The aim is to find the pressure that brings the lattice parameter c of CO2 (P4_2/mnm) to 4.82 Å, within a tolerance of 0.02 Å. The calculations are carried out with HSE06+D3 in VASP. It should be recorded that runs were possible at 0, 1, 2 and 4 GPa and at no other settings.

At 4 GPa, the result was 4.49 Å.

The present result is too low, and because pressure usually shortens the lattice parameters, the appropriate side of the range is clear. The next run, at 2 GPa, returned 4.61 Å.

Since the last step did not go far enough, 1 GPa was tried next. The result was 4.69 Å.

According to a linear estimate based on the last two runs, the target lies at about -0.6 GPa. The nearest possible setting is 0 GPa, and it gave 4.82 Å.

The result agrees with the target of 4.82 Å within the tolerance, so no further runs are needed. The search took four runs.